Our task is to locate the pressure that brings the Poisson's ratio of OsO2 (rutile) to 0.3769, within 0.0010, by means of PET-OMAD-S calculations in UPET 0.3.1. The search is restricted to the settings at which runs can be performed, namely 0, 2.5, 5 and 7.5 GPa.

At 0 GPa, the initial run gives 0.3688. The first run was placed at one end of the range of settings, and its result came out too low. Only settings on one side are left to try, so the search moves to 2.5 GPa, which gives 0.3768. This agrees with the target within the tolerance, and the search concludes.